Calculations with vdW-DF-cx in SIESTA 5.4.2 are made one candidate at a time, to find which of 13 crystals that contain copper has a maximum zone-centre phonon frequency without LO shift of 150 cm⁻¹, within 20 cm⁻¹.

For every candidate, the volume per atom is known from previous calculations:

| candidate | structure | volume per atom (Å³) |
|---|---|---|
| CuAuIBr | Pmm2 | 28.7 |
| LuTlCu2 | Heusler | 17.3 |
| InCuAgIr | Pmmm | 15.6 |
| Li2CuP | Heusler | 12.5 |
| MgCuO2 | P-6m2 | 11.1 |
| CuAg | CsCl type | 14.3 |
| InCuSe2 | P3m1 | 25.2 |
| InCuO2 | P6_3/mmc | 14.0 |
| MgCuO2 | P4/mmm | 10.2 |
| Al3CuP2Te2 | P-4m2 | 24.2 |
| Zn2NiCu | Pmmm | 12.0 |
| CuBSe2 | I-42d | 17.4 |
| LiLuCu2 | Heusler | 16.2 |

Guided by earlier results for crystals that contain copper, the search relies on the finding that those with a larger volume per atom mostly show a lower maximum zone-centre phonon frequency without LO shift. First up is Li2CuP, with a result of 445 cm⁻¹. Since the value is above the target, Al3CuP2Te2 follows, its volume per atom of 24.2 Å³ being larger. It returns 418 cm⁻¹. Above the target, then. Next in line is CuAuIBr, chosen for its larger volume per atom of 28.7 Å³, and it gives 150 cm⁻¹. This is the crystal the search was looking for, found after three runs.